## GeSnBi4Te8 (single layer): finding the strain along the line at right angles to a shortest lattice vector under uniaxial stress that gives a chosen electron affinity

Using PBE in VASP 6.6.1, I searched for the strain along the line at right angles to a shortest lattice vector under uniaxial stress that brings the electron affinity of GeSnBi4Te8 (single layer) to 4.43 eV, within 0.01 eV. The settings are limited to 0, +0.75, +1.5 and +3 %, so any run has to use one of them.

I started at 0 %, which gave 4.34 eV. The first run, made at the limit of the available settings, produced a value that was too low. All remaining candidates therefore lay on one side of it, and of these I took +1.5 %, which gave 4.43 eV. Since this lies within the tolerance, no further runs were needed. The search took two runs in total.